# Finding a crystal with a chosen work function among films with (100) faces

Which of 9 films with (100) faces has a work function of 4.126 eV, within 0.030 eV? The work function is calculated for one candidate at a time with PBEsol in GPAW.

Earlier calculations give the mean nearest-neighbour distance of each candidate, as listed below.

```
candidate	crystal structure	film	mean nearest-neighbour distance (Å)
W2MoSi6(100)	C2/m	11.8 Å	2.499
TaVP2(100)	Imm2	9.6 Å	2.369
Zr2Hf2CuAu(100)	C2/m	11.2 Å	2.803
LaIrGe3(100)	I4mm	6.6 Å	2.568
CoNiCu(100)	Imm2	6.1 Å	2.376
Lu2Pd2Pb(100)	P4/mbm	3.8 Å	2.782
GaNi2As(100)	Pmn2_1	6.9 Å	2.315
InB2P3(100)	Imm2	5.1 Å	2.044
Ga(100)	Cmce	4.5 Å	2.520
```

In earlier results for films with (100) faces, mean nearest-neighbour distance and work function have mostly moved in opposite directions, a larger mean nearest-neighbour distance going with a smaller work function. This helps decide which candidate to try.

Starting with CoNiCu(100), the work function comes out at 4.575 eV.

Too high, so LaIrGe3(100) is tried next, with a larger mean nearest-neighbour distance of 2.568 Å. Its result is 4.129 eV.

With this result the target is met, and the search among the crystals is complete.